The question is at which biaxial strain in the (001) plane the volume per atom of YTaO4 (P2/c) reaches 11.93 Å³, within 0.02 Å³. I answered it with PET-MAD-S 1.6+D3(BJ) calculations in UPET. We can only run the calculations at -2.4, -1.6, -0.8 and 0 %.

The first run, at 0 %, gives 12.14 Å³. The value so far is too high. Since stretching a crystal usually gives it more volume, the next run was −1.6 %, which gave 11.89 Å³. The target lies between the results at −1.6 % and 0 %, so the next run is at −0.8 %, between them. It gives 12.01 Å³. There is no setting that meets 11.93 Å³ within the tolerance. The results for the neighbouring settings −1.6 % and −0.8 % lie on either side of it, and neither is close enough. −1.6 % is the closer one, at 11.89 Å³. Joining the two results with a straight line gives about −1.33 % for the target.